Our question: at what biaxial strain in the (001) plane does the volume per atom of AlGa2Sb3 (I-4m2) reach 29.0 Å³, within 0.1 Å³? We answer it with MACE-MPA-0 calculations in MACE 0.3.16. The answer must come from the settings we can actually run. Those are -3, -2, -1 and 0 %, and only those.

We start at 0 %. The result is 29.8 Å³. So far the value is too high. Since stretching a crystal usually gives it more volume, the search moves to -2 %. That run gives 29.3 Å³. Draw a straight line through the last two runs. It reaches the target at about -3.2 %. The nearest available setting is -3 %. It gives 29.0 Å³. The result lies within the tolerance. The search is over after three runs.

Here is the full list of runs. The order is the order of calculation.

```
strain (%)  volume per atom (Å³)
0                           29.8
-2                          29.3
-3                          29.0
```